Tuning the volume per atom of VWN2 (Imm2) by strain along [001] under uniaxial stress

This search determines the strain along [001] under uniaxial stress that brings the volume per atom of VWN2 (Imm2) to 9.446 Å³, within 0.006 Å³. Calculations use MACE-MPA-0 and are performed in MACE 0.3.16. Runs are available only at the following settings: 0, +0.8, +1.6 and +2.4 %.

Starting at 0 %, the result is 9.395 Å³. Because stretching a crystal usually gives it more volume, and the value obtained so far is too low, the search moves to +0.8 %. This run gives 9.426 Å³. A straight line through the last two runs reaches the target at about +1.32 %. The nearest available setting is +1.6 %, which gives 9.457 Å³. The search ends without a setting that satisfies the tolerance. Adjacent settings +0.8 % and +1.6 % bracket the target of 9.446 Å³, but both miss it by more than the tolerance. +1.6 % comes closest, with 9.457 Å³. By linear interpolation, the target would be reached at about +1.32 %.

The table records each run in the sequence in which it was performed.

| strain (%) | volume per atom (Å³) |
|---|---|
| 0 | 9.395 |
| 0.8 | 9.426 |
| 1.6 | 9.457 |